Screening crystals that contain zinc for a wanted minimum direct gap

Task: find which of 13 crystals that contain zinc has a minimum direct gap of 3.06 eV within 0.10 eV, calculating the minimum direct gap with PBE in VASP 6.6.1 for one candidate at a time.

The table lists the formation energy of every candidate, as known from earlier calculations.

| candidate | structure | formation energy (eV/atom) |
|---|---|---|
| Zn2Cd4TeS5 | P3m1 | −0.6150 |
| MgZn3GeO6 | R3m | −1.5498 |
| MgZnF4 | I4_1/a | −2.8352 |
| Zn2TeS | P-4m2 | −0.5716 |
| MgZn4GeO6 | P3m1 | −1.5003 |
| Mg2Zn2GeO5 | R3m | −1.7359 |
| Mg2Zn5CdSe8 | R3m | −0.8170 |
| Mg5ZnSe6 | R3 | −1.1608 |
| MgZnW2O8 | P2 | −2.1892 |
| Mg3ZnSe4 | P-43m | −1.1080 |
| Zn2CdTe3 | Imm2 | −0.4571 |
| ZnTl2I4 | P2_1 | −0.7618 |
| MgZn5O6 | P3m1 | −1.6425 |

In earlier results for crystals that contain zinc, formation energies and minimum direct gaps mostly move in opposite directions, a higher formation energy going with a smaller minimum direct gap. This guides the choice.

The first candidate is Mg2Zn2GeO5, with a minimum direct gap of 1.14 eV.

Too low. Next is MgZnF4, whose formation energy is lower (−2.8352 eV/atom). Result: 4.62 eV.

By a straight line through the last two results, the target lies at a formation energy of about −2.3424 eV/atom, so MgZnW2O8 (−2.1892 eV/atom) is next: 3.12 eV.

This matches 3.06 eV within the tolerance, so this crystal is the one looked for.